This search aimed to find the biaxial strain in the (11-20) plane that brings the volume per atom of SiGe5 (P3m1) to 24.45 Å³, within 0.04 Å³. All runs used GFN1-xTB in tblite. Runs were only possible at 0, +0.75, +1.5 and +2.25 %.

A first run was made at 0 % and gave 23.95 Å³.

Because stretching a crystal usually gives it more volume and the last result was too low, the next setting followed directly: +1.5 %. Its run gave 24.43 Å³.

This was close enough to 24.45 Å³, which ended the search after two runs.